We searched among 16 crystals that contain rubidium for one with a volume per atom of 40.29 Å³, within 1.00 Å³, calculating the volume per atom of one candidate at a time with PET-OMAD-S in UPET. For every candidate, the mean atomic mass had been known beforehand. The table below gave it.

| candidate | mean atomic mass (u) |
|---|---|
| RbLi2CuS2 (P-6m2) | 37.8 |
| RbK3Cl4 (Pm-3m) | 43.1 |
| RbCaI3 (Pnma) | 101.2 |
| RbC8 (Fddd) | 20.2 |
| RbNbO3 (P4mm) | 45.3 |
| Rb2WCl6 (Fm-3m) | 63.1 |
| Rb2InCuCl6 (Fm-3m) | 56.2 |
| Rb2SnI6 (Fm-3m) | 116.8 |
| Rb5NaSe3 (P-62m) | 76.4 |
| CsRbHf2Cu2N4 (I-42m) | 75.8 |
| RbSnI3 (cubic perovskite) | 117.0 |
| RbN3 (P4/mmm) | 31.9 |
| RbLiTa2O6 (Pmm2) | 55.0 |
| Rb3Sb (P6_3/mmc) | 94.5 |
| Rb2HgO2 (I4/mmm) | 80.7 |
| RbTcO4 (I4_1/a) | 41.1 |

Earlier data on crystals that contain rubidium showed a higher mean atomic mass mostly paired with a larger volume per atom. The next candidate was chosen with this in mind. Starting with RbSnI3, we found a volume per atom of 45.60 Å³. The last value exceeded the target, so RbCaI3, with its lower mean atomic mass of 101.2 u, was calculated next, giving 40.19 Å³. The value was close enough to 40.29 Å³, and the search stopped with this crystal.